To find the biaxial strain in the (10-10) plane at which the strain normal to the plane of ZrBeSi (P6_3/mmc) comes to 0.39 % (within 0.08 %), I did a series of PBEsol calculations with VASP. For the setting itself, the options are limited to -1.5, -0.75, +0.75 and +1.5 %.

The run at +1.5 % came first, with -0.73 %. With the current value too low, and given that a crystal that is stretched in a plane usually gets thinner across it, the sensible next step was +0.75 %. It produced -0.38 %. Drawing a straight line through the last two results puts the target near -0.90 %, so I went to the closest setting, -0.75 %, and got 0.41 %. Since that falls inside the tolerance, no further runs were needed. In total it took three runs.

In case it helps, the table below has each of these runs, in the order they were made.

| strain (%) | normal strain (%) |
|---|---|
| 1.5 | -0.73 |
| 0.75 | -0.38 |
| -0.75 | 0.41 |